**Search over pressure for the bulk modulus of NbP (I4_1md)**

Goal: find the pressure at which NbP (I4_1md) has a bulk modulus of 228.24 GPa, within 2.00 GPa. We use PBEsol calculations in VASP. Values are available at 0, 3, 6 and 12 GPa. Other settings have no entries.

First run: at 12 GPa, 251.64 GPa. The first run used a setting at one end of the range. Its result was too high. Only settings on one side are left. The next run uses 3 GPa and gives 215.77 GPa.

A linear estimate from the last two runs gives about 6.1 GPa. We run at the nearest setting, 6 GPa, and get 227.88 GPa. The result is within the tolerance, so no further run is needed.